Which of 11 crystals that contain germanium has an effective electron mass of 0.372 mₑ, within 0.010 mₑ, is settled here by calculating the candidates one after another with rSCAN in GPAW 26.7.0. The crystal structures had been relaxed beforehand with r2SCAN.

Values of the band gap, known from earlier calculations, are collected below for all candidates.

```
candidate   structure  band gap (eV)
CsGeI3            R3m          1.129
CsKGe2I6          R3m          1.180
NaAg3Ge2S6         P1          1.324
Si3Ge3N8          P-6          3.818
Ge3Sn3N8          P-6          1.166
Y2SiGeO7           Cm          5.123
HfSiGeO6           P2          5.070
Na3AgGe2S6         P1          1.900
Hf3Ge3N8          P-6          2.039
GeSnSeS           R3m          0.404
KGeI3             R3m          1.271
```

The choice of the next candidate draws on earlier results for crystals that contain germanium: there, a larger band gap mostly accompanies a larger effective electron mass.

With HfSiGeO6 as the first candidate, the result is 0.609 mₑ. Next comes Hf3Ge3N8, chosen for its smaller band gap of 2.039 eV because the last result was too high, and it yields 0.331 mₑ. With the value too low, Si3Ge3N8 follows, having a larger band gap of 3.818 eV. It gives 0.367 mₑ. With this result inside the tolerance, the search among crystals ends after three runs.